The task is to find, among 9 films with (10-10) faces, one whose electron affinity is 4.988 eV to within 0.100 eV. Each candidate is calculated in turn with r2SCAN+rVV10 in VASP. Keep in mind that the structures were not relaxed with the same method: the relaxation was done with PBEsol. Earlier calculations provide the band gap for all candidates, listed here.

```
candidate,crystal structure,film,band gap (eV)
InN(10-10),wurtzite,12.3 Å,0.34
ScGaO3(10-10),P6_3/mmc,5.7 Å,1.83
MgO(10-10),wurtzite,14.3 Å,3.44
LiBr(10-10),wurtzite,14.3 Å,5.62
SnC(10-10),wurtzite,"15.4 Å, H-capped",1.75
AlN(10-10),wurtzite,10.8 Å,3.12
GaN(10-10),wurtzite,5.5 Å,2.23
SiC(10-10),NiAs type,5.0 Å,0.25
Ge(10-10),P6_3/mmc,"6.9 Å, H-capped",1.15
```

For films with (10-10) faces, earlier results give a useful rule: the band gap and the electron affinity mostly move in opposite directions, so a larger band gap points to a smaller electron affinity. We let this guide the search.

For SnC(10-10), our first candidate, the calculation gives 2.854 eV. To bring the result up, we pick a crystal with a smaller band gap, namely SiC(10-10) at 0.25 eV. The calculation gives 5.741 eV. A straight line through the last two results puts the target at a band gap of about 0.64 eV. Of the candidates left, InN(10-10) comes nearest, with 0.34 eV, and it gives 4.937 eV. That is within the tolerance, so this crystal is the one we wanted.